### Screening crystals of space group F-43m for a target formation energy

Among 10 crystals of space group F-43m, I looked for one with a formation energy of -0.9620 eV/atom within 0.1000 eV/atom, calculating the formation energy with r2SCAN in VASP for one candidate at a time.

The mean atomic mass of each candidate is already known and is listed in the table below.

| candidate | mean atomic mass (u) |
|---|---|
| SrMgZrVO6 | 35.0 |
| Li2AlAg | 37.2 |
| SrCaZrTiO6 | 36.3 |
| HfVMnOs | 118.7 |
| In5CuO8 | 54.7 |
| RbKWCl6 | 57.9 |
| CsLiMoS4 | 52.0 |
| Be4TeO7 | 23.0 |
| Li2AgPb | 82.2 |
| Fe2CoSn | 72.3 |

I chose candidates using a trend seen in earlier results for crystals of space group F-43m: those with a higher mean atomic mass mostly also have a higher formation energy.

I started the search with Li2AgPb, whose formation energy came out as -0.2960 eV/atom.

Since the result is above the target, the next candidate was Fe2CoSn, with a lower mean atomic mass of 72.3 u. This gave 0.0492 eV/atom.

The calculation for Fe2CoSn departs from the rule of thumb, moving away from the target. Other factors besides the mean atomic mass evidently play a role. I proceeded with the search. With the result too high, I selected CsLiMoS4, which has a lower mean atomic mass of 52.0 u. It yielded -0.9694 eV/atom.

This crystal is therefore the one I was looking for.